### Locating the pressure at which GaAlAs2 (R3m) attains a given lattice parameter c

At what pressure does the lattice parameter c of GaAlAs2 (R3m) reach 19.636 Å, within 0.008 Å? We answer this with r2SCAN calculations in GPAW. Runs are limited to 0, 0.5, 1, 1.5 and 2 GPa, and no intermediate settings are available.

At 0 GPa, the starting point, the result is 19.677 Å.
Physically, pressure usually shortens the lattice parameters. As the value so far is too high, the next run was made with 0.5 GPa, which yields 19.634 Å.
This agrees with the target of 19.636 Å within the tolerance, and the search ends after two runs.
The interpolated setting for exactly 19.636 Å is about 0.477 GPa.